We calculate the ionisation energy of 11 films with (11-20) faces that contain nitrogen one by one with r2SCAN+D3(BJ) in the unnamed code until one lands within 0.090 eV of 5.277 eV.

The table below lists the mean nearest-neighbour distance of each candidate from earlier calculations.

| candidate | crystal structure | film | mean nearest-neighbour distance (Å) |
|---|---|---|---|
| Mg3N2(11-20) | R-3c | 8.1 Å | 2.03 |
| MgGeN2(11-20) | P3m1 | 9.7 Å | 1.85 |
| Sr2N(11-20) | R-3m | 7.6 Å | 2.37 |
| ScInN2(11-20) | R-3m | 8.2 Å | 2.17 |
| MgZn2N2(11-20) | P-3m1 | 8.3 Å | 2.04 |
| Li5NCl2(11-20) | R-3m | 5.4 Å | 2.09 |
| ZnSiN2(11-20) | P3m1 | 7.7 Å | 1.76 |
| Al2InAsN2(11-20) | P3m1 | 5.2 Å | 1.98 |
| CdCN2(11-20) | R-3m | 5.3 Å | 1.47 |
| AlN(11-20) | P6_3/mmc | 5.0 Å | 1.87 |
| MgMoN2(11-20) | P6_3/mmc | 7.2 Å | 2.00 |

Within films with (11-20) faces that contain nitrogen, a larger mean nearest-neighbour distance mostly means a lower ionisation energy, as earlier results show. This trend steers the selection. We start with MgZn2N2(11-20), which gives 4.818 eV. Too low. The next choice is Al2InAsN2(11-20), with a smaller mean nearest-neighbour distance of 1.98 Å, and it returns 4.974 eV. The result falls short of the target. We move to a smaller mean nearest-neighbour distance and take AlN(11-20) (1.87 Å), which yields 5.241 eV. This crystal satisfies the target of 5.277 eV within the tolerance, and the search closes after three runs.